For a set of 15 crystals of four elements, the task is to find one with a maximum atomic spin moment of 3.171 μB, within 0.100 μB. Candidates are calculated one by one with LDA in CP2K 2026.2. All structures used here had first been relaxed with PBEsol.

The density of states near the Fermi level of each candidate is known from earlier calculations and is listed in the table below.

<table>
<tr><th>candidate</th><th>structure</th><th>DOS within 0.2 eV of the Fermi level (states/eV per atom)</th></tr>
<tr><td>VMnAl2B2</td><td>Amm2</td><td>0.40</td></tr>
<tr><td>VTl2CS</td><td>P-6m2</td><td>0.61</td></tr>
<tr><td>La2VMnS6</td><td>Fm-3m</td><td>0.60</td></tr>
<tr><td>FeNiAgPb</td><td>P4mm</td><td>1.01</td></tr>
<tr><td>FeCu2SnS4</td><td>I-42m</td><td>0.38</td></tr>
<tr><td>La2TiFeO6</td><td>R-3</td><td>0.34</td></tr>
<tr><td>Mn3GaCo3Ge</td><td>P4mm</td><td>0.93</td></tr>
<tr><td>CrCoBi2O6</td><td>P4mm</td><td>1.02</td></tr>
<tr><td>KMnCu3S4</td><td>P-43m</td><td>0.55</td></tr>
<tr><td>Rb2MnAgF6</td><td>Fm-3m</td><td>0.20</td></tr>
<tr><td>MnCo3Si3Pb</td><td>R3</td><td>0.62</td></tr>
<tr><td>CaCoNiGe2</td><td>I-4m2</td><td>0.64</td></tr>
<tr><td>Cr4AlPbC2</td><td>P-6m2</td><td>0.93</td></tr>
<tr><td>Cr2CdSiO6</td><td>P-3m1</td><td>0.42</td></tr>
<tr><td>NaVCuN2</td><td>P-4m2</td><td>0.41</td></tr>
</table>

Among crystals of four elements, a higher density of states near the Fermi level has mostly come with a smaller maximum atomic spin moment in earlier results. The search used this to decide which candidate to try.

Rb2MnAgF6 is calculated first, with a result of 3.947 μB. Because this is too high, we move to a higher density of states near the Fermi level and calculate FeCu2SnS4, whose density of states near the Fermi level is 0.38 states/eV per atom. This gives 3.181 μB. This crystal is therefore the one the search was looking for.